## Screening films that contain tellurium by electron affinity

Find one of 14 films that contain tellurium whose electron affinity is 3.1 eV, within 0.1 eV. You compute the candidates one after another using r2SCAN in VASP.

Previous calculations supply the band gap of all candidates, listed below.

```
candidate	crystal structure	film	band gap (eV)
ZnCd4Te4Se(11-20)	R3m	8.9 Å	1.8
ZnTe(110)	zinc blende	4.4 Å	2.7
MgZnTe2(11-20)	P3m1	6.6 Å	2.7
Cd3TeSe2(10-10)	P6_3mc	11.4 Å	1.3
LaAsTe(010)	Pnma	8.3 Å	0.9
Mg5Te3Se2(100)	C2/m	13.7 Å	1.8
Pb3TeSe2(110)	P2/m	7.6 Å	1.0
ZnAlSbTe(11-20)	R3m	4.3 Å	2.1
Cd6TeS5(100)	C2	6.3 Å	1.9
PbTe(010)	NiAs type	7.7 Å	1.0
Ag2HgSiTe4(100)	I-42m	15.7 Å	0.8
ThBaTe4(110)	C2/m	5.7 Å	1.4
Pb4Te3S(100)	C2/m	14.5 Å	1.3
MgZn4Te5(11-20)	R3m	4.3 Å	2.5
```

We pick candidates with a simple rule that holds for films that contain tellurium: a larger band gap usually comes with a smaller electron affinity.

First you compute ZnTe(110) and get 2.9 eV. To raise the value, you take MgZn4Te5(11-20), with a smaller band gap (2.5 eV), and obtain 3.1 eV. The value is close enough to 3.1 eV, so this crystal is the answer.